### Picking one of the crystals of space group Pm-3m by its longitudinal speed of sound

The target was a longitudinal speed of sound of 3.62 km/s, within 0.10 km/s, and the candidates were 10 crystals of space group Pm-3m. I calculated them one at a time with PET-MAD-S 1.6 in UPET 0.3.1.

The volume per atom of each candidate was already known from earlier calculations:

```
candidate  volume per atom (Å³)
Zr3InN4                   12.33
Sc3HfN4                   11.32
Ca4TeSe3                  27.84
Lu4SeS3                   20.05
V4C                       12.35
Ca3AsCl3                  27.14
Sc3CdC                    18.56
Sn4TeSe3                  28.79
Na4BrF3                   16.78
La3ScN                    27.12
```

For crystals of space group Pm-3m, a larger volume per atom had mostly gone with a lower longitudinal speed of sound in earlier results. I chose candidates with that in mind.

The search began with Na4BrF3, for which I got 4.69 km/s. Since the value was too high, I went for Lu4SeS3, with a larger volume per atom of 20.05 Å³. It came out at 4.32 km/s. The last two points, on a straight line, pointed to a volume per atom of about 26.24 Å³. Among the remaining crystals, La3ScN with 27.12 Å³ was closest. It gave 3.66 km/s. With 3.66 km/s, La3ScN met the target, and I stopped there after three runs.